Finding the pressure at which SiO2 (I-42d) reaches a target elastic constant C12

The elastic constant C12 of SiO2 (I-42d) depends on the pressure. Using PBEsol in Quantum ESPRESSO, we search for the setting that brings it to −33 GPa, within 2 GPa. Only the settings 0, 2, 4 and 8 GPa can be used in the calculations.

The first run, at 0 GPa, gives −39 GPa. An extreme setting was tried first. Its result falls short of the target, which leaves settings on one side only. Next: 2 GPa, with −28 GPa. Although the target of −33 GPa lies between the results for 0 GPa and 2 GPa, which are adjacent among the available settings, neither is close enough. Setting 2 GPa comes closest, with −28 GPa. Interpolating linearly, the target would be reached at about 1.1 GPa.